## Finding the share of Y replaced by In that gives Y3AlO6 (R3) the density we want

The question was at which share of Y replaced by In the density of Y3AlO6 (R3) reaches 5.72 g/cm³, within 0.08 g/cm³. I answered it with r2SCAN calculations in VASP 6.6.1. Keep in mind that the calculations can only be done at 0, 33.3, 66.7 and 100 %.

The run at 100 % came first, with 6.71 g/cm³. After the first result came back too high at an end of the range, the search could only go one way. 66.7 % was next in line and returned 6.08 g/cm³.

Going by a straight line through the last two points, about 48 % should hit the target. The nearest setting, 33.3 %, gave 5.75 g/cm³. That was close enough, so the search ended after three runs.